Adjusting pressure to reach a target lattice parameter c in AlBN2 (Pmm2)

The aim is to find the pressure at which the lattice parameter c of AlBN2 (Pmm2) reaches 9.917 Å, within 0.001 Å, using r2SCAN+D3(BJ) calculations in VASP. We can run the calculations at 0, 1, 2 and 4 GPa, and at no other settings.

The first run, at 0 GPa, gives 9.928 Å.

So far the result is too high. It is known that pressure usually shortens the lattice parameters. Following this, the search moves to 2 GPa and obtains 9.917 Å. The search is complete after two runs, since the value meets the tolerance.